### The minimum direct gap of crystals of space group Imm2: locating a target value

Which crystal has a minimum direct gap of 0.9 eV, within 0.1 eV? There are 14 crystals of space group Imm2 to choose from. We calculate the minimum direct gap for one at a time, with PBE in Quantum ESPRESSO.

From earlier calculations, each candidate has a known mean nearest-neighbour distance. The table gives them.

```json
[
  {"candidate": "B3SbP2", "mean nearest-neighbour distance (Å)": 2.007},
  {"candidate": "LaScAl2O6", "mean nearest-neighbour distance (Å)": 1.974},
  {"candidate": "Ga5AsP4", "mean nearest-neighbour distance (Å)": 2.391},
  {"candidate": "HfTiPb2O6", "mean nearest-neighbour distance (Å)": 2.050},
  {"candidate": "BaSrZr2O6", "mean nearest-neighbour distance (Å)": 2.216},
  {"candidate": "TiSnPb2O6", "mean nearest-neighbour distance (Å)": 2.059},
  {"candidate": "SrHfAl2O6", "mean nearest-neighbour distance (Å)": 1.973},
  {"candidate": "AlGa3InAs5", "mean nearest-neighbour distance (Å)": 2.510},
  {"candidate": "Mg3Se2S", "mean nearest-neighbour distance (Å)": 2.512},
  {"candidate": "MgCd4Te5", "mean nearest-neighbour distance (Å)": 2.849},
  {"candidate": "Ga2InAsP2", "mean nearest-neighbour distance (Å)": 2.435},
  {"candidate": "Ga5SbP4", "mean nearest-neighbour distance (Å)": 2.412},
  {"candidate": "HfTi2Ni3Sn3", "mean nearest-neighbour distance (Å)": 2.569},
  {"candidate": "MgHfAl2O6", "mean nearest-neighbour distance (Å)": 1.922}
]
```

Earlier results for crystals of space group Imm2 show that those with a larger mean nearest-neighbour distance mostly have a smaller minimum direct gap. We use this to choose the next candidate.

Start with Mg3Se2S. Its minimum direct gap is 2.7 eV. We are too high. A crystal with a larger mean nearest-neighbour distance should help. MgCd4Te5 has 2.849 Å and gives 0.9 eV. This crystal is the one we were looking for.